This memo tracks a search through 13 crystals of space group Pmm2 for a formation energy of -2.7806 eV/atom, within 0.1000 eV/atom. Each candidate is run separately with optB88-vdW in SIESTA. Here is the known mean atomic mass for every candidate.

| candidate | mean atomic mass (u) |
|---|---|
| TiTaNbVO8 | 42 |
| ZrNbGe2O6 | 43 |
| In2CuAg3Au2 | 126 |
| Ga3InSbP3 | 67 |
| Ni3Cu3Sn2 | 76 |
| YScIn2N4 | 52 |
| AlIn5As4N2 | 77 |
| Ni3Pd3Sn2 | 92 |
| Ag2AuRu | 128 |
| ZrNbPb2O6 | 69 |
| Ta2O5 | 63 |
| CoAg2Au | 118 |
| PtIrW2 | 189 |

Earlier work on crystals of space group Pmm2 gives a useful rule of thumb: higher mean atomic mass, mostly higher formation energy. That is what steers the next pick.

The first candidate is CoAg2Au, and its formation energy comes out at 0.2785 eV/atom.

Above target, so on to TiTaNbVO8, where the mean atomic mass is lower (42 u). It gives -2.8455 eV/atom.

This is the crystal we were looking for, so the search stops after two runs.